Problem: find a crystal among 10 crystals that contain zinc with an effective hole mass of 0.18 mₑ, within 0.03 mₑ. Method: calculate the effective hole mass with PBEsol in VASP, candidate by candidate.

The minimum direct gap of the candidates, from earlier calculations, is as follows.

| candidate | structure | minimum direct gap (eV) |
|---|---|---|
| Zn2BeHgTe4 | Pm | 0.8 |
| Zn2SiGeAs4 | I-4 | 0.6 |
| ZnIn2S4 | spinel | 1.4 |
| ZnSiO3 | Imm2 | 2.5 |
| ZnAlNO | Pmc2_1 | 2.3 |
| ZnCS3 | R-3c | 1.0 |
| Zn5Te3Se2 | I-4m2 | 1.0 |
| SrZnTeSe | R3m | 1.2 |
| ZnCdSeS | Pmm2 | 0.9 |
| MgZnSe2 | I-42d | 1.9 |

Among crystals that contain zinc, a larger minimum direct gap mostly goes with a larger effective hole mass, according to earlier results. We use this to choose the next candidate.

The search starts with ZnIn2S4, which gives 0.90 mₑ.

Too high. A smaller minimum direct gap should help, so the next candidate is Zn2SiGeAs4, with a minimum direct gap of 0.6 eV. It gives 0.11 mₑ.

The linear estimate from the last two results is a minimum direct gap of about 0.7 eV. Of the crystals left, Zn2BeHgTe4, at 0.8 eV, is nearest, and it gives 0.20 mₑ.

This crystal meets the target of 0.18 mₑ within the tolerance, so it is the one we wanted.